Among 14 crystals that contain niobium, the aim was a Young's modulus of 186 GPa to within 10 GPa. Each candidate was calculated in turn with PET-OMat-S in UPET 0.3.1. The formation energy of each candidate was known from earlier calculations:

```
candidate          formation energy (eV/atom)
TiTaNb2Ni8 (R3m)                        −0.24
NbNiWSi6 (I4mm)                         −0.28
NbMn (R-3m)                              0.29
NbWMo2 (C2/m)                           −0.06
Ta3NbC4 (C2/m)                          −0.61
Ta4NbC4 (I4/m)                          −0.67
Nb5TeSeS2 (Cm)                          −0.70
NbN (WC type)                           −1.15
Hf2TaNbC2N2 (R3m)                       −1.15
TaNb5W6 (Cm)                            −0.03
Ta2NbCN2 (Ima2)                         −0.89
NbWSi4 (Cmmm)                           −0.39
HfNb3N4 (C2/c)                          −1.25
Ta2NbC3 (I4/mmm)                        −0.60
```

Earlier results for crystals that contain niobium showed that those with a higher formation energy mostly had a lower Young's modulus, and this guided the choice. We started with Ta2NbCN2, which gave 423 GPa. The result was above the target, so NbWMo2 came next, at a higher formation energy of −0.06 eV/atom. It gave 256 GPa. A linear estimate from the last two results gave a formation energy of about 0.29 eV/atom. The closest remaining candidate was NbMn (0.29 eV/atom), which gave 76 GPa. Following a straight line through the last two points to a formation energy of about 0.08 eV/atom, we chose TaNb5W6 (−0.03 eV/atom). The result was 179 GPa. That matched the target of 186 GPa, so the search stopped after four runs.